The aim is to find the pressure at which the density of Si2C3 (R3m) reaches 3.32 g/cm³, within 0.01 g/cm³. Calculations with r2SCAN in VASP are used to answer this. Calculations are available only at the settings 0, 3, 6, 9 and 12 GPa.

The search begins at 0 GPa, where the result is 3.27 g/cm³.

The value so far is too low. Since pressure raises the density, the next run used 3 GPa, which gave 3.32 g/cm³. Since this value is within the tolerance of the target value, no further runs are needed.